Goal: among 8 crystals of two elements, find one whose density is 4.4 g/cm³ within 0.4 g/cm³. Method: TPSS calculations in VASP 6.6.1, one candidate after another. For every candidate, the mean atomic mass is already known. It is listed in the table below.

```
candidate,structure,mean atomic mass (u)
YAs,rock salt,81.91
AgPt,R-3m,151.48
TiOs,CsCl type,119.05
Be2Sn,antifluorite,45.58
ZnO,rock salt,40.69
BeO,zinc blende,12.51
SrSe,rock salt,83.30
TiNi,CsCl type,53.28
```

The choice is guided by earlier results for crystals of two elements. In these, the crystals with a higher mean atomic mass mostly also have a higher density.

Starting with YAs, we obtain 5.5 g/cm³. The result is above the target. The next choice is a crystal with a lower mean atomic mass: Be2Sn, at 45.58 u. It gives 4.6 g/cm³. This crystal meets the target of 4.4 g/cm³ within the tolerance. The search ends here, after two runs.